This section searches 15 crystals that contain tellurium for a maximum zone-centre phonon frequency without LO shift of 362.38 cm⁻¹, with a tolerance of 8.00 cm⁻¹. The maximum zone-centre phonon frequency without LO shift of each candidate is computed in turn with the unnamed code at the r2SCAN level. The following table gives the volume per atom of every candidate. These values come from earlier calculations.

| candidate | volume per atom (Å³) |
|---|---|
| BaSrTe2 (R-3m) | 40.791 |
| CdHg2Te2Se (P3m1) | 33.279 |
| HgZnTe2 (P3m1) | 31.921 |
| CdAu2SnTe4 (I-42m) | 33.279 |
| Zn2TeSe (I-42d) | 25.522 |
| ZnHgTeSe (R3m) | 28.920 |
| ReTeS (F-43m) | 21.697 |
| CdAu2PbTeS3 (Cm) | 27.179 |
| Zn2HgTe2Se (P3m1) | 28.804 |
| CdPbTeSe (P3m1) | 37.740 |
| ZnCd3HgTe5 (Cm) | 33.852 |
| Cd3TeSe2 (P3m1) | 30.895 |
| Cd3HgTe4 (P3m1) | 35.347 |
| Cu2SnTe3 (Imm2) | 28.706 |
| MgCdHg3Te5 (Imm2) | 35.105 |

Among crystals that contain tellurium, a larger volume per atom has mostly gone together with a lower maximum zone-centre phonon frequency without LO shift in earlier results, and the choice was made accordingly.

The first calculation is for CdPbTeSe and gives 166.91 cm⁻¹.

Because the result is too low, Zn2TeSe is calculated next, as its volume per atom of 25.522 Å³ is smaller. It gives 208.68 cm⁻¹.

Since the value is too low, the next candidate should have a smaller volume per atom. ReTeS (21.697 Å³) is chosen and gives 449.03 cm⁻¹.

Based on the results and the rule used to guide the search, the crystal sought should have a volume per atom between 21.697 Å³ and 25.522 Å³. None of the remaining candidates falls within these limits, so the search was stopped. The nearest value came from ReTeS (449.03 cm⁻¹).